## The lattice parameter a of Zn2HgSe3 (Imm2) as a function of share of Zn replaced by Mg

We ask at which share of Zn replaced by Mg the lattice parameter a of Zn2HgSe3 (Imm2) reaches 4.1305 Å, within 0.0090 Å. PBEsol calculations in VASP 6.6.1 answer this. Calculations are available only at 0, 25, 50, 75 and 100 %.

At 100 %, the result is 4.2710 Å. The search began at an end of the available settings. That result exceeds the target. The next candidate is 75 %, on the only side left. It yields 4.2282 Å. A straight line through the last two points meets the target near 18 %. We take 25 %, the nearest setting, which gives 4.1328 Å. The target is reached within the tolerance. In total, three runs were made.